One at a time, 11 crystals that contain gallium are calculated with G0W0@PBE in VASP until one shows a band gap of 5.158 eV, within 0.100 eV. The crystal structures had been relaxed with PBE before these calculations.

The table below lists the mean atomic mass, already known, for each candidate.

| candidate | mean atomic mass (u) |
|---|---|
| ScAlGaN3 (Imm2) | 30.61 |
| AlGaCu2O4 (P2/m) | 35.97 |
| GaAl3N4 (P3m1) | 25.84 |
| LaGaO3 (R-3c) | 51.33 |
| Ga3SbAsP (Cm) | 72.80 |
| Ga3InN4 (P3m1) | 47.50 |
| Al5GaN6 (P31m) | 24.06 |
| Ga5InN6 (P2/m) | 45.62 |
| GaAl3As4 (P-4m2) | 56.29 |
| Ga3InP4 (P3m1) | 55.99 |
| AlGa2InP4 (Cm) | 50.64 |

Among crystals that contain gallium, a higher mean atomic mass has mostly gone with a smaller band gap in earlier results, and this guides the search. Calculated first, GaAl3As4 gives 1.942 eV. Next, because the value is too low, comes GaAl3N4, whose mean atomic mass of 25.84 u is lower. Its result is 4.627 eV. Too low a result calls for a lower mean atomic mass, and Al5GaN6, with 24.06 u, gives 5.118 eV. Since this is within the tolerance of the target value, this crystal is the one that was looked for, found after three runs.